This search asks at which biaxial strain in the (001) plane Li2MnCoP2 (P-4m2) reaches a volume per atom of 12.979 Å³, within 0.020 Å³. The unnamed code with r2SCAN+rVV10 supplies the values. Only the settings -1, -0.5, 0, +0.5 and +1 % are available for a run, and the search stays within them.

The first run, at 0 %, gives 13.150 Å³. The current result is too high. Since stretching a crystal usually gives it more volume, the next run moves to −1 %, which gives 12.978 Å³. The search ends after two runs, at −1 %, where the value of 12.978 Å³ meets the target of 12.979 Å³. Exactly 12.979 Å³ would correspond to about −0.994 %, interpolating between the runs.